# Finding the pressure at which GaIn2Te2Se (Immm) reaches a target volume per atom

The question is at which pressure the volume per atom of GaIn2Te2Se (Immm) reaches 24.95 Å³, within 0.06 Å³. This can be answered with calculations using PBEsol in VASP 6.6.1. Of all the settings one might want, only 0, 1, 2 and 3 GPa can actually be computed.

The first run, at 0 GPa, gives 26.24 Å³. So far the result is too high, and because pressure lowers the volume per atom, the search moves to 1 GPa. That run gives 25.77 Å³.

Fitting a straight line to the last two runs gives roughly 2.7 GPa. Taking the nearest available setting, 3 GPa, the result is 24.95 Å³. This result is close enough to 24.95 Å³, and the search ends after three runs.